This memo tracks a search: for SnSiO4 (Pmn2_1), what biaxial strain in the (001) plane brings the in-plane stress to 4.386 GPa within 0.900 GPa? Each run uses rigid-ion Morse in LAMMPS 22 Jul 2025. We can run the calculations at -2.4, -1.2, +1.2 and +2.4 % and at no other settings.

The first run, at -1.2 %, gives -4.894 GPa.

So far the result is too low. We know that more stretching needs more tensile stress, so that points to +2.4 % as the next setting. It gives 8.776 GPa.

A straight line through the last two runs reaches the target at about +1.2 %. The nearest available setting is +1.2 %, which gives 4.605 GPa.

The search ends here, since this is within the tolerance. Total: three runs.

To keep things easy to follow, all runs so far are collected below in the order they were done.

```json
[
  {"strain (%)": -1.2, "in-plane stress (GPa)": -4.894},
  {"strain (%)": 2.4, "in-plane stress (GPa)": 8.776},
  {"strain (%)": 1.2, "in-plane stress (GPa)": 4.605}
]
```